Among 11 crystals of space group Cm, a crystal with a minimum direct gap of 0.871 eV (tolerance 0.050 eV) is sought. Candidates are calculated one after the other with PBEsol using GPAW 26.7.0.

For each candidate, the formation energy from earlier calculations is given in the table below.

| candidate | formation energy (eV/atom) |
|---|---|
| Zn3HgSe4 | −0.536 |
| Mg3Hg3Se2S4 | −0.725 |
| Zr2SiGe3N8 | −0.600 |
| ZnCd2Hg2S5 | −0.501 |
| BaSrAs2O6 | −1.992 |
| AlGa2In2As5 | −0.280 |
| Zn4Te3S | −0.467 |
| Na3Cu5O4 | −0.737 |
| Ge5Te3S2 | −0.162 |
| Al2In3As2P3 | −0.327 |
| Ba3ZrAl2O8 | −2.971 |

Earlier results for crystals of space group Cm show that a higher formation energy mostly goes with a smaller minimum direct gap. This is used to guide the choice of candidates. The first candidate is BaSrAs2O6, and its minimum direct gap comes out as 1.618 eV. Too high a value calls for a higher formation energy, and Na3Cu5O4, with −0.737 eV/atom, is calculated next, yielding 0.876 eV. The crystal looked for is thus identified, its result matching the target of 0.871 eV.